The task is to find which of 12 films with (001) faces has a minimum direct gap of 3.316 eV, within 0.200 eV. The minimum direct gap is calculated one candidate at a time with HSE06 in the unnamed plane-wave code.

Here is the mean nearest-neighbour distance of each candidate, taken from earlier calculations:

```
candidate      crystal structure    film  mean nearest-neighbour distance (Å)
TaGaO4(001)                 P2/c   9.9 Å                                 1.89
Ag2SO3(001)               P2_1/c   4.7 Å                                 1.73
BaMoO4(001)               I4_1/a   9.5 Å                                 1.92
ScVO4(001)                I4_1/a  10.6 Å                                 1.77
ZnGeO3(001)                 Pnma   7.5 Å                                 1.89
SiO2(001)                 rutile   9.4 Å                                 1.71
SrGeF6(001)                Fm-3m  12.6 Å                                 1.87
Sr5TeSe4(001)               I4/m   6.3 Å                                 3.10
Sr3SiO(001)                 Pnma  10.6 Å                                 2.63
LaAs2(001)                P2_1/c  15.2 Å                                 2.67
Sr2NF(001)                 Fd-3m  10.6 Å                                 2.55
NbGaO4(001)                 P2/c  12.4 Å                                 1.89
```

A helpful pattern from earlier work on films with (001) faces is that those with a larger mean nearest-neighbour distance mostly have a smaller minimum direct gap. We can use that to decide which candidate to try. I started with SrGeF6(001), which gives 8.171 eV. That is too high, so the next candidate should have a larger mean nearest-neighbour distance: Sr5TeSe4(001), with a mean nearest-neighbour distance of 3.10 Å. It gives 3.275 eV. This is close enough to the target of 3.316 eV, so the search ends here, after two runs.